# Finding the pressure that gives NbIrRu2O8 (Imm2) a target mean nearest-neighbour distance

At which pressure does the mean nearest-neighbour distance of NbIrRu2O8 (Imm2) reach 1.9775 Å, within 0.0010 Å? This is answered here by calculations with MACE-MPA-0 in MACE. For reference, the available settings are 0, 2.5, 5 and 10 GPa, and no others.

The first run, at 0 GPa, gives 1.9926 Å.

So far the result is too high, and pressure usually brings the atoms closer together. The search therefore continues with 5 GPa, and the value becomes 1.9778 Å. That is close enough to the target of 1.9775 Å, and the search stops here.